Among 8 crystals that contain tin, we look for one with an effective electron mass of 0.29 mₑ ± 0.01 mₑ. Candidates are calculated one by one with WC in SIESTA. Relaxation of the structures was done first, with PBE. The band gap of each candidate is known from earlier calculations and listed below.

| candidate | band gap (eV) |
|---|---|
| Si2GeSn3N8 (C2) | 0.811 |
| Cd2SiSnN4 (Pc) | 0.611 |
| ZrSnPb2O6 (P4/mmm) | 2.031 |
| Ca2TiSnO6 (Pmm2) | 2.350 |
| Mg2SiSnN4 (I-4) | 2.101 |
| CaSnO3 (cubic perovskite) | 0.985 |
| ZnSnO3 (C2/m) | 1.542 |
| Ba2ZrSnO6 (P4/mmm) | 2.665 |

Since earlier results for crystals that contain tin mostly pair a larger band gap with a larger effective electron mass, the search is guided by the band gap.

Si2GeSn3N8 is calculated first and gives 0.19 mₑ.

Since the value is too low, the next candidate has a larger band gap: ZnSnO3, with 1.542 eV. Result: 0.25 mₑ.

By a straight line through the last two points, the target lies near a band gap of 2.029 eV. ZrSnPb2O6, with 2.031 eV, comes closest and gives 0.31 mₑ.

After three runs, the search ends without a match. The results so far and the rule that guided the search put the wanted band gap between 1.542 eV and 2.031 eV, but no untried candidate falls in that range. The closest result was that of ZrSnPb2O6, at 0.31 mₑ.